Calculations with PET-OMAD-S in UPET are used to locate the biaxial strain in the (0001) plane at which InAlSb2 (R3m) has a strain normal to the plane of 0.8 %, within 0.1 %. Calculations are available only at -2, -1, +1 and +2 %.

Beginning at +1 %, the calculation returns −0.6 %. So far the value is too low. It is known that a crystal that is stretched in a plane usually gets thinner across it. The next run accordingly used −2 % and obtained 1.2 %. A straight line through the last two runs reaches the target at about −1.3 %. The nearest available setting is −1 %, which gives 0.6 %. No available setting meets the tolerance. The results for −2 % and −1 %, which are neighbours, bracket the target of 0.8 % without reaching it. Of the two, −1 % comes closest at 0.6 %. Linear interpolation places the target at about −1.3 %.

The following table summarises every run discussed above, listed in the order of execution.

```
strain (%)  normal strain (%)
1                        −0.6
−2                        1.2
−1                        0.6
```